# Value of share of Fe replaced by Ru giving a required density for MnFeAs (P-62m)

Sought: the share of Fe replaced by Ru at which MnFeAs (P-62m) has a density of 7.946 g/cm³, within 0.050 g/cm³. Calculated with PBE in GPAW. Calculations can be run at 0, 33.3, 66.7 and 100 % only.

Starting at 33.3 % gives 8.110 g/cm³. Too high. With one run the direction is unknown, so a second run is made at 66.7 %: 8.370 g/cm³. By a straight line through the last two runs, the target lies near 12 %. At 0 %, the nearest available setting, the result is 7.840 g/cm³. No available setting gives 7.946 g/cm³ within the tolerance. It falls between the results for 0 % and 33.3 %, and the closer of these is 0 %, with 7.840 g/cm³. Linear interpolation suggests about 13 %.

All runs described above are listed below in the order in which they were made.

| share replaced (%) | density (g/cm³) |
|---|---|
| 33.3 | 8.110 |
| 66.7 | 8.370 |
| 0 | 7.840 |